This search finds the pressure that gives NaBiO3 (R-3) a lattice parameter a of 5.6462 Å, within 0.0050 Å. Each run is a PBE calculation in GPAW 26.7.0. Only the settings 0, 1.5, 3, 4.5 and 6 GPa can be computed.

Starting at 0 GPa, the value is 5.6568 Å.

It is known that pressure usually shortens the lattice parameters. The value so far is too high, so the search continues with 1.5 GPa, which yields 5.6300 Å.

Between 0 GPa and 1.5 GPa the result crosses 5.6462 Å, yet neither setting falls within tolerance. The nearer of the two is 0 GPa, giving 5.6568 Å. Interpolating linearly between them gives about 0.6 GPa for the target.